### Screening crystals that contain selenium by band gap

Which of 8 crystals that contain selenium has a band gap of 1.89 eV, within 0.10 eV? Each candidate is calculated in turn. The calculations use HSEsol in VASP. The geometries were not relaxed in these runs. They had been relaxed with PBEsol before. Each candidate's mean atomic mass is given in the following table.

| candidate | structure | mean atomic mass (u) |
|---|---|---|
| PtSeS | P2_1/c | 102 |
| RbLaSe2 | R-3m | 96 |
| Cd3Hg2Se3S2 | R3m | 104 |
| Hg2SeS | P3m1 | 128 |
| ZnSe | rock salt | 72 |
| SrSeO3 | P2_1/m | 43 |
| PdPt3Se4S4 | P-1 | 95 |
| CdHgTeSe | P3m1 | 130 |

Among crystals that contain selenium, a higher mean atomic mass mostly goes with a smaller band gap. Earlier results show this. The choice of candidate follows from it.

A first calculation for Hg2SeS gives 0.00 eV.

The result is too low. Next comes RbLaSe2, with a lower mean atomic mass of 96 u. Its value is 2.94 eV.

A straight line through the last two results puts the target at a mean atomic mass of about 107 u. Of the remaining candidates, Cd3Hg2Se3S2 comes nearest, at 104 u. It gives 0.63 eV.

The last two results define a straight line. It reaches the target at a mean atomic mass of roughly 100 u. PtSeS, at 102 u, is the nearest remaining crystal. It yields 1.68 eV.

After four runs, the search stops. The wanted crystal should have a mean atomic mass from 96 u to 102 u. That follows from the results and the rule used so far. No candidate left to try lies in this interval. The closest result is that of PtSeS, with 1.68 eV.